The aim here is to find the pressure that gives Al2BN3 (P3m1) a change in volume per atom of -3.76 %, within 0.20 %. All runs use WC, in SIESTA. The calculations cover only the settings 3, 6, 9 and 12 GPa.

Starting at 3 GPa, the value is -1.29 %. Too high a result at the end of the range leaves only one direction open. The first run gave such a result. The next run therefore uses 9 GPa. It yields -3.65 %. With this, the target is reached. Two runs were needed in total.